Which of 13 crystals that contain tellurium has a mean nearest-neighbour distance of 2.100 Å, within 0.020 Å? The mean nearest-neighbour distance is calculated for one candidate at a time, with rVV10 in the unnamed plane-wave code.

The following table gives the known mean atomic mass of each candidate.

```
candidate            mean atomic mass (u)
W2TeS3 (P3m1)                        98.6
Al2Bi2Te3S3 (Pm)                     95.1
Ti2WTe2Se2S2 (P3m1)                  84.1
In2TeO3 (Pma2)                       67.5
Ga4TeSe3 (P3m1)                      80.4
W3Te2Se4 (P3m1)                     124.7
W2Sn2TeSeS6 (P3m1)                   83.7
Pb2Bi2Te5 (P-3m1)                   163.4
TaMoTe4 (P-6m2)                     131.2
ScSbTe2Se (R3m)                     100.2
Zn3SnTeSe3 (Pm)                      84.9
WMo3Te8 (Imm2)                      124.4
GeSb2Te2S2 (R3m)                     90.8
```

In the earlier results for crystals that contain tellurium, the mean nearest-neighbour distance was mostly larger for crystals whose mean atomic mass is higher. This trend guided the order in which candidates were examined. The first candidate is Pb2Bi2Te5, and its mean nearest-neighbour distance comes out as 3.131 Å. Since the value is too high, a candidate with a lower mean atomic mass is chosen. In2TeO3 (67.5 u) gives 2.106 Å. The target 2.100 Å is thereby met, so this crystal was taken as the one looked for.